Crystals that contain yttrium: search for a set effective hole mass

The target was an effective hole mass of 1.024 mₑ, within 0.060 mₑ, among 14 crystals that contain yttrium. Each candidate was calculated separately with LDA in Quantum ESPRESSO 7.5. Structural relaxation had been carried out earlier with a different method, PBEsol. Values of the band gap, taken from earlier calculations, were available for all candidates and are listed below.

| candidate | band gap (eV) |
|---|---|
| Cs2YAgCl6 (Fm-3m) | 3.538 |
| YGaN2 (P-4m2) | 0.389 |
| YScGaN3 (Imm2) | 0.849 |
| YAlN2 (R-3m) | 0.584 |
| YScAlN3 (Imm2) | 0.459 |
| Y3Al2InN6 (P3m1) | 1.228 |
| YSc2Al3N6 (C2/m) | 0.857 |
| YInN2 (P-4m2) | 0.524 |
| YScIn2N4 (R-3m) | 0.973 |
| YTaO4 (P2_1) | 3.040 |
| Y2SiGeO7 (Cm) | 4.390 |
| YAlO3 (cubic perovskite) | 2.818 |
| LaYAl2O6 (I-42m) | 3.605 |
| YNbO4 (P2/c) | 3.367 |

For crystals that contain yttrium, earlier results showed that the effective hole mass was mostly larger where the band gap was larger. The search made use of this.

The first candidate was YScAlN3, with an effective hole mass of 0.389 mₑ. The value lay below the target. Y3Al2InN6, with a larger band gap of 1.228 eV, was calculated next and gave 0.487 mₑ. Since the value was below the target, the search moved to a larger band gap with YAlO3, at 2.818 eV, which gave 0.738 mₑ. This was too low, so a crystal with a larger band gap came next: Cs2YAgCl6, with 3.538 eV. It gave 0.822 mₑ. The result fell short of the target, and LaYAl2O6, whose band gap was 3.605 eV, was chosen for its larger band gap. It gave 1.080 mₑ. This crystal met the tolerance, and the search stopped after five runs.